At which biaxial strain in the (0001) plane does the density of GaInSbN (R3m) come to 6.063 g/cm³, within 0.010 g/cm³? We answered this with MACE-MPA-0 calculations in MACE. Only -1, 0, +1 and +2 % are available as settings for the runs.

At 0 %, the result is 5.983 g/cm³. It is known that stretching a crystal usually lowers its density. The result so far was too low, so the next setting was -1 %. This gave 6.056 g/cm³. This is within the tolerance, and the search ends.